### Screening crystals of space group I-4m2 for a target maximum zone-centre phonon frequency without LO shift

Which of 9 crystals of space group I-4m2 reaches a maximum zone-centre phonon frequency without LO shift of 868.74 cm⁻¹, within 30.00 cm⁻¹? To answer this, the maximum zone-centre phonon frequency without LO shift is computed with MACE-MPA-0 in MACE 0.3.16 for one candidate at a time.

Each candidate's volume per atom has been calculated before, and the table below summarizes these results.

| candidate | volume per atom (Å³) |
|---|---|
| NiPtSi | 14.12 |
| LuScAs2O8 | 12.54 |
| CrMoPb2O8 | 17.45 |
| HfSi2PbO8 | 11.60 |
| ScTaSi2O8 | 10.75 |
| Cd5TeSe2S2 | 29.75 |
| MgGaCu2 | 14.42 |
| Ta2Mo2CN | 12.70 |
| In3As2P | 28.62 |

The choice is guided by earlier results for crystals of space group I-4m2, where the maximum zone-centre phonon frequency without LO shift is mostly lower when the volume per atom is larger.

The search starts with MgGaCu2, and the calculation gives 278.78 cm⁻¹. This is too low, so the next candidate should have a smaller volume per atom. The choice is HfSi2PbO8, whose volume per atom is 11.60 Å³, and it gives 918.38 cm⁻¹. The linear estimate from the last two results is a volume per atom of about 11.82 Å³. Among those left, LuScAs2O8 lies closest (12.54 Å³) and gives 866.96 cm⁻¹. Since the result lies within the tolerance around the target of 868.74 cm⁻¹, this crystal is the one sought, and the search is complete.